Which of 13 crystals of space group R-3m has a minimum direct gap of 0.843 eV, within 0.090 eV? The minimum direct gap is calculated for one candidate at a time with LDA in FLEUR. The crystal structures were relaxed beforehand with a different method, PBE.

The mean atomic mass is known for all candidates and is given below.

```
candidate  mean atomic mass (u)
ScAlN2                    24.99
MgZnSe2                   61.91
KYS2                      48.03
ScAuF4                    52.99
CsLuS2                    93.00
SiGe5N8                   35.95
Pb4Te3Se                 161.32
Hf5SiN8                   73.76
Si3Ge3N8                  29.59
SrZrN2                    51.71
ScAgF4                    38.14
Li4SeS                    23.13
Cs2O                      93.94
```

The choice is guided by earlier results for crystals of space group R-3m. In these, the crystals with a higher mean atomic mass mostly have a smaller minimum direct gap.

Candidate 1 is CsLuS2, with a calculated minimum direct gap of 2.534 eV. The result is above the target. The next choice is a crystal with a higher mean atomic mass: Pb4Te3Se, at 161.32 u. It gives 0.636 eV. The value is short of the target, so a crystal with a lower mean atomic mass comes next. For Cs2O, with 93.94 u, the result is 0.884 eV. This matches the target of 0.843 eV within the tolerance, so this crystal is the one we are looking for.